Question: which of 9 crystals that contain zinc reaches a band gap of 6.109 eV, within 0.200 eV? Candidates are taken one by one and calculated with HSE06 in VASP. The crystal structures were relaxed beforehand with r2SCAN, a different method from the one used for these values. For every candidate the mean atomic mass is known in advance. It is given in the table below.

```
candidate         mean atomic mass (u)
ZnAlInO4 (Imma)                  38.74
Zn2PN3 (Cmc2_1)                  33.96
CaZnC2O6 (R-3)                   22.55
ZnHgS2 (Pmc2_1)                  82.52
MgZn3O4 (Pmc2_1)                 35.56
V2Zn2O7 (C2/m)                   31.33
La2ZnNiO6 (R-3)                  49.79
Zn3SiSe (P3m1)                   60.64
HfZn3SnO7 (I4mm)                 50.44
```

In previous results for crystals that contain zinc, the band gap is mostly smaller when the mean atomic mass is higher. That trend guides which candidate to try.

The first candidate is Zn3SiSe, with a band gap of 0.000 eV. Too low, so a lower mean atomic mass is wanted next. CaZnC2O6, with 22.55 u, gives 6.160 eV. Since this lies within the tolerance, the search ends with this crystal.